# Screening crystals that contain bismuth by their longitudinal speed of sound

Our goal is a longitudinal speed of sound of 5.025 km/s, within 0.100 km/s, and the candidates are 16 crystals that contain bismuth. Each is calculated separately with PBEsol using VASP 6.6.1.

The table below lists, for each candidate, the mean nearest-neighbour distance obtained in earlier calculations.

```json
[
  {"candidate": "ZnPd2Bi (Heusler)", "mean nearest-neighbour distance (Å)": 2.8158},
  {"candidate": "BiAsO4 (I4_1/a)", "mean nearest-neighbour distance (Å)": 1.8386},
  {"candidate": "Ba2BiSbCl2O4 (Amm2)", "mean nearest-neighbour distance (Å)": 2.4361},
  {"candidate": "Al4Bi2SbAs (P-4m2)", "mean nearest-neighbour distance (Å)": 2.6297},
  {"candidate": "InCdBiTe (R3m)", "mean nearest-neighbour distance (Å)": 2.8592},
  {"candidate": "BaLiBi (P-6m2)", "mean nearest-neighbour distance (Å)": 3.0984},
  {"candidate": "ScAl2BiO6 (R3)", "mean nearest-neighbour distance (Å)": 1.9553},
  {"candidate": "TlBiSe2 (R-3m)", "mean nearest-neighbour distance (Å)": 3.0112},
  {"candidate": "Al2BiAs (P-4m2)", "mean nearest-neighbour distance (Å)": 2.5603},
  {"candidate": "Bi2SO2 (P-3m1)", "mean nearest-neighbour distance (Å)": 2.4579},
  {"candidate": "Sc4BiSb3 (Pm-3m)", "mean nearest-neighbour distance (Å)": 2.9217},
  {"candidate": "PtBi (NiAs type)", "mean nearest-neighbour distance (Å)": 2.8054},
  {"candidate": "Sr2AlBiO6 (P4/mmm)", "mean nearest-neighbour distance (Å)": 2.1060},
  {"candidate": "NaBiO3 (R3c)", "mean nearest-neighbour distance (Å)": 2.1406},
  {"candidate": "Li3Bi (Fm-3m)", "mean nearest-neighbour distance (Å)": 2.8773},
  {"candidate": "BiCN2F (Cmcm)", "mean nearest-neighbour distance (Å)": 1.6832}
]
```

In earlier results for crystals that contain bismuth, a larger mean nearest-neighbour distance has mostly been accompanied by a lower longitudinal speed of sound. We use this trend to decide which of the candidates to examine.

We start with Sr2AlBiO6, for which the calculation gives 6.347 km/s. Because the last value is too high, the next candidate should have a larger mean nearest-neighbour distance. Al4Bi2SbAs, at 2.6297 Å, is chosen and yields 4.117 km/s. Drawing a straight line through the two latest results, we expect the target near a mean nearest-neighbour distance of 2.4165 Å. The closest remaining candidate is Ba2BiSbCl2O4 (2.4361 Å), which yields 3.568 km/s. The calculation for Ba2BiSbCl2O4 goes against the rule of thumb, since the result moved away from the target. Other factors besides the mean nearest-neighbour distance matter, but we continue the search. Because the last value is too low, the next candidate should have a smaller mean nearest-neighbour distance. NaBiO3, at 2.1406 Å, is chosen and yields 5.026 km/s. Because this result meets the target of 5.025 km/s within the tolerance, this crystal is the one the search was after.